## Dependence of the band gap of ZrSnPb2O6 (P4mm) on biaxial strain in the (110) plane

The aim is to find the biaxial strain in the (110) plane at which the band gap of ZrSnPb2O6 (P4mm) reaches 2.313 eV, within 0.003 eV. This is determined by calculations with PBEsol in VASP. The setting can take only the values -1, -0.5, 0, +0.5 and +1 %, and no others are available for calculation.

The initial run is made at 0 % and gives 2.295 eV. The value lies below the target. To establish the direction, a second run is made at -1 %, with the result 2.319 eV. The target lies between the results at -1 % and 0 %, so the next run is made at -0.5 %, between them. It gives 2.312 eV. As this is within the tolerance of the target value, no further runs were made. The search required three runs.

The runs described above are listed in the following table in the order in which they were carried out.

| strain (%) | band gap (eV) |
|---|---|
| 0 | 2.295 |
| -1 | 2.319 |
| -0.5 | 2.312 |